The task is to find the strain along [100] under uniaxial stress that brings the mean nearest-neighbour distance of BaTiO3 (P4mm) to 2.0852 Å, within 0.0004 Å. Each run is a calculation with PBE in Quantum ESPRESSO. The allowed settings are -1, -0.5, 0, +0.5 and +1 %, and no others.

At -0.5 %, the calculation gives 2.0874 Å. Physics helps here: stretching a crystal usually moves its atoms apart. The current value is too high. So we move to -1 %. Its result is 2.0850 Å. This is within the tolerance. The search ends here. The exact target of 2.0852 Å would correspond, by interpolation, to about -0.958 %.